Selecting a crystal by its electron affinity from among films with (010) faces

We search 10 films with (010) faces for one whose electron affinity equals 3.670 eV within 0.060 eV. Each candidate requires a calculation with PBE, carried out in CP2K. The geometries entering these calculations come from an earlier relaxation with PBEsol.

The following table gives the band gap of the candidates, as obtained in earlier calculations.

```
candidate,crystal structure,film,band gap (eV)
Al3As2P(010),Cc,17.9 Å,0.962
Si2Ge3Sn(010),Cm,"8.1 Å, H-capped",1.166
Ge4TeSeS2(010),Cm,9.9 Å,0.679
ZrO2(010),P2_1/c,10.4 Å,2.147
AlGa2N3(010),Imm2,4.7 Å,1.302
MnCd2S3(010),Imm2,18.1 Å,0.792
Hg2SeS(010),Cm,10.6 Å,0.740
SrTaNO2(010),Pmc2_1,11.5 Å,1.902
Ge2N2O(010),Cmc2_1,5.8 Å,1.702
Zn2SiO4(010),Pbam,14.1 Å,1.996
```

In earlier results for films with (010) faces, the band gap and the electron affinity mostly move in opposite directions: a larger band gap goes with a smaller electron affinity. This is used to select the next candidate. We begin with ZrO2(010), which gives 1.459 eV. This is too low, so a crystal with a smaller band gap is chosen next: Al3As2P(010), with a band gap of 0.962 eV. It gives 4.576 eV. The last two results indicate, by a linear estimate, a band gap of roughly 1.306 eV. Among those left, AlGa2N3(010) with 1.302 eV is nearest, and its result is 4.012 eV. This is too high, so a crystal with a larger band gap is chosen next: Ge2N2O(010), with a band gap of 1.702 eV. It gives 4.651 eV. This departs from the rule of thumb: Ge2N2O(010) lies further from the target. The band gap is thus not the only factor, and the search proceeds. Since the value lies above the target, Zn2SiO4(010) follows, with its larger band gap of 1.996 eV. It yields 3.709 eV. With this value the target of 3.670 eV is met within the tolerance, and this crystal is taken as the one sought.